Screening crystals that contain nitrogen for a target minimum direct gap

We look among 11 crystals that contain nitrogen for one with a minimum direct gap of 0.769 eV, within 0.080 eV. The minimum direct gap is calculated for one candidate at a time, with revPBE in FLEUR. The structures come from an earlier relaxation with PBEsol.

The mean atomic mass is known for every candidate. It is listed below.

| candidate | structure | mean atomic mass (u) |
|---|---|---|
| Al2Ga3InN6 | P3m1 | 38 |
| Mg4ZrN4 | P-43m | 27 |
| AlBN2 | R-3m | 16 |
| SrZrN2 | R-3m | 52 |
| Y2Sc3GaN6 | P3m1 | 39 |
| YGa3N4 | P3m1 | 44 |
| AlB2PN2 | P3m1 | 18 |
| Al3InN4 | P3m1 | 31 |
| Mg4HfN4 | P-43m | 37 |
| Mg4TiN4 | P-43m | 22 |
| Ga3AlN4 | P3m1 | 37 |

The choice follows a trend from earlier results for crystals that contain nitrogen: where the mean atomic mass is higher, the minimum direct gap is mostly smaller.

The search begins with Mg4HfN4, which gives 2.819 eV.

This is too high, so a crystal with a higher mean atomic mass is next: SrZrN2, with 52 u. It gives 0.781 eV.

It meets the target within the tolerance. The search ends after two runs.